Goal: a net spin moment per atom of 0.145 μB, within 0.020 μB, among 13 crystals of space group P4/mmm. The net spin moment per atom comes from rVV10 calculations in the unnamed plane-wave code, one candidate at a time. The following table shows the volume per atom of the candidates, as obtained in earlier calculations.

| candidate | volume per atom (Å³) |
|---|---|
| MnIr | 13.442 |
| CsLiCuF4 | 16.034 |
| ZnFe2Pd | 13.717 |
| MnCl2 | 28.216 |
| Sr2TiRuO6 | 12.380 |
| NiCl2 | 23.657 |
| TiRuPb2O6 | 12.683 |
| Al2CoAg | 14.264 |
| CsLiCoF4 | 16.273 |
| CoHgPb2O4 | 17.094 |
| Ca2TiRuO6 | 11.899 |
| Ba2TiRuO6 | 13.165 |
| Sr2HfRuO6 | 13.537 |

The choice is guided by earlier results for crystals of space group P4/mmm. In these, crystals with a larger volume per atom mostly also have a larger net spin moment per atom.

1. MnCl2 is calculated first and gives 1.572 μB.
2. Since the value is too high, a smaller volume per atom is needed. Ca2TiRuO6 has 11.899 Å³ and gives 0.072 μB.
3. The last two results, on a straight line, call for a volume per atom near 12.693 Å³. TiRuPb2O6 comes closest with 12.683 Å³ and gives 0.098 μB.
4. The value falls short, so I move to Ba2TiRuO6, where the volume per atom is larger (13.165 Å³). It gives 0.080 μB.
5. Against the tendency, Ba2TiRuO6 moved the value away from the target. Volume per atom is clearly not all that counts. I continue. Since the value is too low, a larger volume per atom is needed. ZnFe2Pd has 13.717 Å³ and gives 0.000 μB.
6. The result for ZnFe2Pd goes against the guide, so volume per atom cannot be the only factor. The search continues from here. Since the value is too low, a larger volume per atom is needed. CsLiCuF4 has 16.034 Å³ and gives 0.143 μB.

This is the crystal that was looked for, so the search ends here.